At what shear strain between [110] and [001] does the maximum zone-centre phonon frequency without LO shift of Li2S (antifluorite) reach 385 cm⁻¹, within 1 cm⁻¹? Calculations with PET-OMAD-S in UPET answer this question. The settings open to calculation are 0, +1.5, +3 and +4.5 %.

A first calculation at 0 % gives 379 cm⁻¹. The opening run sat at one end of the range of settings. Its value is too low. This leaves only the settings on one side. The search continues with +1.5 %, which yields 382 cm⁻¹. A linear estimate from the last two runs puts the target near +3.0 %. We run at +3 %, the closest available setting, and obtain 385 cm⁻¹. With this result the target is met within the tolerance. In total the search took three runs.